**Volume per atom of YNi4B (P6/mmm) as a function of pressure**

For YNi4B (P6/mmm), we searched for the pressure at which the volume per atom equals 11.46 Å³ to within 0.03 Å³, using PBEsol as implemented in VASP. Runs could be performed only at 0, 2.5, 5, 7.5 and 10 GPa.

We started at 0 GPa, which gives 11.97 Å³. At this point the value is too high. It is known that pressure lowers the volume per atom. Following this, we chose 5 GPa, which gives 11.66 Å³.

Fitting a straight line to the last two points gives an estimate of about 8.2 GPa. The next run is at the nearest available setting, 7.5 GPa, and gives 11.52 Å³. The value approached the target without reaching it, so the next run is further along, at 10 GPa. This yields 11.38 Å³. None of the settings reaches the target of 11.46 Å³ within the tolerance. It lies between the results for the neighbours 7.5 GPa and 10 GPa. Of these, 7.5 GPa is closer, giving 11.52 Å³, and a straight line between the two results reaches the target at about 8.6 GPa.